**AlAs (zinc blende): setting the change in volume per atom by pressure**

Calculations in tblite 0.8.0 with GFN1-xTB are used here. They should find the pressure at which AlAs (zinc blende) reaches a change in volume per atom of -4.5 %, within 0.3 %. For this search, the available settings are 1.5, 3, 4.5 and 6 GPa. Values in between cannot be calculated.

At 4.5 GPa, the first run gives -5.5 %. That is too low. One run does not show which way to go. So a second run follows at 6 GPa. It gives -7.0 %. Next comes a linear estimate. The last two runs point to about 3.5 GPa. At 3 GPa, the closest setting, the result is -3.8 %. Between 3 GPa and 4.5 GPa lies the target, -4.5 %. These two settings are neighbours. Yet neither result is within the tolerance. The nearer one is 3 GPa, giving -3.8 %. Drawing a straight line between them, the target is reached at about 3.6 GPa.